# Finding a target density of states near the Fermi level among crystals that contain iron

The task is to find which of 11 crystals that contain iron has a density of states near the Fermi level of 0.503 states/eV per atom, within 0.030 states/eV per atom. We calculate the density of states near the Fermi level for one candidate at a time with PBEsol in VASP.

Here are the mean nearest-neighbour distances of the candidates, all from earlier calculations.

```
candidate   structure  mean nearest-neighbour distance (Å)
MnFeB2         P2_1/m                                1.961
FeAs         P6_3/mmc                                2.312
NbFe3           Fm-3m                                2.518
AlFe2Co        P4/mmm                                2.436
Fe3CoNiPd        P4mm                                2.472
VFeO4            Cmmm                                1.870
Sr2FeBiO6      P4/mmm                                2.110
VFeB8            P2/m                                1.792
FeCo2Ni4Ag       Pmm2                                2.457
FeCo2Pt4         R-3m                                2.606
FeAuPt2        P4/mmm                                2.745
```

Among crystals that contain iron, a larger mean nearest-neighbour distance mostly goes with a higher density of states near the Fermi level, according to earlier results. That helps us decide which candidate to try. We start with FeAs, which gives 1.250 states/eV per atom. The value is above the target, so we go to a smaller mean nearest-neighbour distance. VFeB8, with 1.792 Å, gives 0.262 states/eV per atom. From a straight line through the last two results, the target should sit at a mean nearest-neighbour distance of about 1.919 Å. MnFeB2, with 1.961 Å, is the nearest remaining candidate and gives 0.519 states/eV per atom. This crystal meets the target of 0.503 states/eV per atom within the tolerance, so we stop after three runs.